**Notes on shear strain between [1-100] and [0001] and the target mean nearest-neighbour distance of TaNbMo2P4 (P3m1)**

Goal for TaNbMo2P4 (P3m1): find the shear strain between [1-100] and [0001] that gives a mean nearest-neighbour distance of 2.4926 Å, to within 0.0030 Å. Runs are done in VASP 6.6.1 at the PBE level. We can set up runs at 0, +1.8, +3.6 and +5.4 % and at no other setting.

At +1.8 % the result is 2.4737 Å. Too low so far, and one run does not show which way to go. A second run at +3.6 % gives 2.4542 Å.

Drawing a straight line through the two latest results points to roughly +0.1 %. At 0 %, the nearest setting, the value is 2.4928 Å. Close enough to 2.4926 Å. Stopped after three runs.